# Ag (fcc): adjusting share of Ag replaced by Pd to reach a chosen maximum zone-centre vibration frequency

Using PET-OMAD-S in UPET, we look for the share of Ag replaced by Pd at which the maximum zone-centre vibration frequency of Ag (fcc) comes to 231 cm⁻¹, with a tolerance of 3 cm⁻¹. Our runs are limited to the settings 0, 25, 50, 75 and 100 %.

We begin with a run at 0 %, which gives 174 cm⁻¹.
I start at one end of the range, and the result falls short. This leaves settings on one side only. With 25 %, the value becomes 190 cm⁻¹.
The last two runs suggest, by a straight line, that the target lies at about 89 %. We therefore run at 100 %, the closest available choice, and get 230 cm⁻¹.
Since the value is within the tolerance, the search ends.